Out of 14 crystals that contain tin, I want one whose band gap comes to 0.69 eV within 0.10 eV. The calculations use r2SCAN+D3(BJ) in GPAW, and I do them for one candidate at a time. Before these calculations, all structures had been relaxed with PBE+D3(BJ).

The mean atomic mass of each candidate is known in advance, as listed here.

| candidate | structure | mean atomic mass (u) |
|---|---|---|
| Sn3SeS5 | P3m1 | 66 |
| Sn2Se3S | P-3m1 | 84 |
| GeSnS4 | P2/m | 53 |
| Ca2SnPbF8 | P4mm | 47 |
| GeSnSe2S2 | P2/m | 69 |
| MgSn2PbO4 | I4mm | 67 |
| SnPbBr6 | R3 | 101 |
| SnTeS | P3m1 | 93 |
| Ca2CdSnF8 | P4mm | 39 |
| SnO | Pmn2_1 | 67 |
| CdSnS2 | R3m | 74 |
| Sn4SeS7 | P3m1 | 65 |
| SnCl4 | P2/c | 52 |
| ZnSnSe2 | R3m | 86 |

Earlier results for crystals that contain tin show that those with a higher mean atomic mass mostly have a smaller band gap. This relation guides the choice among the candidates.

The first calculation, for Sn3SeS5, gives a band gap of 1.08 eV. Since the result is above the target, I picked a crystal with a higher mean atomic mass: CdSnS2, at 74 u. It gives 0.65 eV. This crystal meets the criterion, so I stopped after two runs.